### Finding the biaxial strain in the (0001) plane at which TaNbC (P3m1) reaches a target volume per atom

Calculations at the LDA level in SIESTA were used to locate the biaxial strain in the (0001) plane at which TaNbC (P3m1) attains a volume per atom of 13.62 Å³, to within 0.03 Å³. Runs can be carried out only at -1.5, -0.75, 0, +0.75 and +1.5 %, with no intermediate settings.

At 0 %, the initial run returns 13.47 Å³. So far the value is too low. It is known that stretching a crystal usually gives it more volume, and the search therefore continues with +1.5 %, for which we obtain 13.75 Å³. From a straight line through the last two points, the target should lie at roughly +0.80 %. The run at +0.75 %, the nearest setting available, yields 13.61 Å³. Since this is within the tolerance, the search is complete after three runs.